The question addressed here is which of 15 crystals that contain cadmium reaches an elastic constant C44 of 29.5 GPa, allowing a deviation of 2.0 GPa. Candidates were calculated singly with PET-OMat-S in UPET 0.3.1. The table below gives, for each candidate, the volume per atom obtained in earlier calculations.

<table>
<tr><th>candidate</th><th>volume per atom (Å³)</th></tr>
<tr><td>Y2CdSe4 (spinel)</td><td>29.380</td></tr>
<tr><td>CdAg2Pb (F-43m)</td><td>22.355</td></tr>
<tr><td>MgCd3SeS3 (P3m1)</td><td>26.334</td></tr>
<tr><td>CrCdTeSe (R3m)</td><td>29.707</td></tr>
<tr><td>Cd2AsCl (P3m1)</td><td>31.235</td></tr>
<tr><td>CrCd2O4 (I4/mmm)</td><td>12.092</td></tr>
<tr><td>Ga2CdS4 (spinel)</td><td>20.833</td></tr>
<tr><td>Mg2ZnCdSe4 (P3m1)</td><td>26.853</td></tr>
<tr><td>LaCd (CsCl type)</td><td>30.524</td></tr>
<tr><td>CdSnO2 (P4/mmm)</td><td>15.136</td></tr>
<tr><td>Mg2Cd2TeS3 (P3m1)</td><td>26.955</td></tr>
<tr><td>Zn2CdO3 (P6_3mc)</td><td>13.840</td></tr>
<tr><td>CdAg (CsCl type)</td><td>19.522</td></tr>
<tr><td>Y2CdPdSn4 (P4/mmm)</td><td>23.784</td></tr>
<tr><td>Mn2ZnCd (P4/mmm)</td><td>15.499</td></tr>
</table>

The selection is guided by earlier results for crystals that contain cadmium: in these, a larger volume per atom mostly goes with a lower elastic constant C44. A first calculation on Y2CdSe4 yields 22.1 GPa. To raise the result, a candidate with a smaller volume per atom is needed. Mg2Cd2TeS3, at 26.955 Å³, gives 14.9 GPa. With Mg2Cd2TeS3, the result departed from the target despite the rule of thumb. Other factors besides the volume per atom evidently play a part, and the search goes on. As the result falls short of the target, the search moves to a smaller volume per atom. The next candidate, CdAg2Pb (22.355 Å³), yields 4.4 GPa. Against the rule of thumb, CdAg2Pb takes the result further from the target. This indicates that the volume per atom does not account for everything, and the search is continued. The next candidate is Zn2CdO3, selected for its smaller volume per atom of 13.840 Å³, since the previous value was too low. Its result is 28.6 GPa. The result falls within the tolerance, so this crystal is the one that was looked for, and the search ends after four runs.